The question here is which of 11 crystals of space group P3m1 has a mean nearest-neighbour distance of 2.48 Å, within 0.04 Å. We calculate the mean nearest-neighbour distance one candidate at a time with r2SCAN in VASP 6.6.1. The table below gives the mean atomic mass of each candidate, which we know in advance.

```
candidate     mean atomic mass (u)
Pd3Pt2Si3Ge2                  93.9
GaBPN                         31.4
CuAuSnBi                     147.1
Ti2VCN2                       31.1
HgSnPbS3                     103.8
MgHg2Te2S                    118.8
Mn4Hg2SeS5                    71.7
Ca2Mg4Bi3Sb                   92.6
GaInSbN                       80.1
In8P7N                        71.8
PbC5                          44.5
```

To choose the next candidate, we lean on earlier results for crystals of space group P3m1, which show that those with a higher mean atomic mass mostly have a larger mean nearest-neighbour distance.

Starting with CuAuSnBi, the mean nearest-neighbour distance is 2.70 Å.

The result exceeds the target. The next choice, MgHg2Te2S, has a lower mean atomic mass of 118.8 u and gives 2.65 Å.

Too high. HgSnPbS3, whose mean atomic mass is 103.8 u, is lower in mean atomic mass and gives 2.86 Å.

That went the wrong way: HgSnPbS3 took us away from the target. The mean atomic mass is only a rough guide. Since the value is too high, Mn4Hg2SeS5 is chosen next for its lower mean atomic mass, 71.7 u. It gives 2.48 Å.

That settles it: this is the crystal we were looking for, found after four runs.